### A target formation energy among crystals that contain hafnium

This exercise looks for a formation energy of -2.358 eV/atom, within 0.100 eV/atom, among 12 crystals that contain hafnium. Candidates are run one after the other with PBEsol in VASP 6.6.1.

Below, the candidates are listed with their known mean atomic mass.

```
candidate,structure,mean atomic mass (u)
Zr2Hf3Ti2Si5,C2,79.51
HfW7N8,Cmmm,98.59
Zr2HfS6,I4/mmm,61.48
ZrHfO4,P2_12_12,55.62
HfGe3Sn2S9,Cmmm,61.49
SrCaHfRuO6,I-4,50.33
Hf2Ru3N5,I4/mmm,73.02
Hf3TaC4,P-43m,95.56
Ca2HfRuO6,C2/m,45.57
Hf2Pb3O7,I4/mmm,90.88
HfSiGe2O8,Pm,39.99
HfTiC2,P4/nmm,62.59
```

The search is guided by earlier results for crystals that contain hafnium: where the mean atomic mass is higher, the formation energy is mostly higher too. First we calculate HfW7N8: the formation energy is -0.226 eV/atom. We need a lower value and therefore a lower mean atomic mass. The next candidate, HfTiC2 (62.59 u), yields -0.921 eV/atom. The result exceeds the target. We pick a crystal with a lower mean atomic mass, HfSiGe2O8 at 39.99 u, and obtain -2.427 eV/atom. This crystal is the one that was looked for, and the search ends.